The aim here is to find at which biaxial strain in the (11-20) plane the mean nearest-neighbour distance of Fe2Ni (CdI2 type) comes to 2.379 Å, within 0.004 Å. I answer this with PBEsol calculations in VASP. Calculations can be carried out only at the following settings: -3, -2, -1 and 0 %.

The initial calculation at 0 % resulted in 2.405 Å.

The value obtained so far was too high. Since stretching a crystal usually moves its atoms apart, I chose -1 % as the next setting, which gave 2.380 Å.

The result agrees with the target within the tolerance, and the search was complete after two runs.